Sought is the strain along [001] under uniaxial stress at which KLaRu2O6 (P4/mmm) has a transverse strain of -0.717 %, within 0.080 %. Calculations with SevenNet-0 in SevenNet 0.13.0 are used. Results can be obtained at -2.4, -1.2, +1.2 and +2.4 % and at no intermediate or additional settings.

The first run, at +1.2 %, gives -0.394 %.

It is known that a crystal that is stretched in one direction usually shrinks across it. With the current value too high, +2.4 % was therefore chosen next, and -0.768 % was obtained. This is within the tolerance, and the search ends.